Screening crystals of four elements for a target effective hole mass

Among 11 crystals of four elements, which one has an effective hole mass of 1.53 mₑ? The tolerance is 0.02 mₑ. Candidates are calculated one after another with PBE in PySCF 2.15.1. Structural relaxation was done separately, using PBEsol. For each candidate, the minimum direct gap is already available from earlier calculations. These values are collected in the following table.

```
candidate            minimum direct gap (eV)
CsGeBrCl2 (P4/mmm)                       0.4
Ge6Te2Se3S (Cm)                          0.3
Pb3TeSeS (I4mm)                          0.4
YAlInN3 (P3m1)                           2.0
Cs2Pb2BrCl5 (Cmmm)                       1.9
Ca2TiSnO6 (Pmm2)                         3.3
Cs2SnPbCl6 (P4/mmm)                      1.1
Al3InAs2P2 (Pmm2)                        1.4
ScAlGaN3 (P3m1)                          2.1
Sc2AlInN4 (P4/mmm)                       0.8
SrHf2PbO6 (Amm2)                         3.6
```

Within crystals of four elements, the minimum direct gaps and effective hole masses from earlier results mostly rise together. A larger minimum direct gap thus points to a larger effective hole mass. This guides which candidate is tried next.

The calculation for Pb3TeSeS comes first. It yields 0.14 mₑ. Too low, so we move to a larger minimum direct gap. The candidate is Ca2TiSnO6, at 3.3 eV. The calculation yields 1.52 mₑ. This crystal meets the requirement. The search ends after two runs.